Identifying a crystal with the required net spin moment per atom from among crystals that contain germanium

The task is to find which of 11 crystals that contain germanium has a net spin moment per atom of 0.219 μB, to within 0.040 μB. The net spin moment per atom is calculated for one candidate at a time with WC in GPAW 26.7.0.

For each candidate, the volume per atom from previous calculations is tabulated below.

```
candidate            volume per atom (Å³)
Fe4Co2SiGe (P-4m2)                  11.03
YCrGe3 (P6_3/mmc)                   17.54
Fe6SiGeB (P-6)                      10.84
Fe6Ge2B (P-62m)                     11.14
LaCrGe3 (P6_3/mmc)                  18.51
Mn3Ge (Cu3Au type)                  11.75
MnCo2Ge (Heusler)                   11.44
Mn2AlCo4Ge (P4/mmm)                 11.34
Fe2CoGe (F-43m)                     11.32
Fe3Ge (Cu3Au type)                  11.68
CoGe (CsCl type)                    12.10
```

Among crystals that contain germanium, a larger volume per atom has generally gone with a smaller net spin moment per atom in earlier results, and the search is steered accordingly.

We began with MnCo2Ge, which gives 1.250 μB.

Being too high, this points towards a larger volume per atom. The candidate YCrGe3, with a volume per atom of 17.54 Å³, gives 0.262 μB.

The last two results, joined by a straight line, point to a volume per atom of about 17.81 Å³. LaCrGe3, with 18.51 Å³, is the closest remaining candidate and gives 0.246 μB.

This crystal meets the requirement, and no further candidates need checking.